Which strain along [1-100] under uniaxial stress gives Al4TeSeS2 (P3m1) a uniaxial stress of -0.7 GPa, within 0.1 GPa? Runs with PBE+D3(BJ) in VASP 6.6.1 are used to find it. Runs are available only at -1.5, -0.75, +0.75 and +1.5 %.

Starting at -1.5 %, the calculation gives -1.3 GPa. So far the result is too low. Because more stretching needs more tensile stress, the search moved to +0.75 %. That run gave 0.7 GPa.

A linear estimate from the last two runs puts the target near -0.82 %. The closest setting is -0.75 %, which gives -0.7 GPa. This value lies close enough to the target of -0.7 GPa. The search is complete.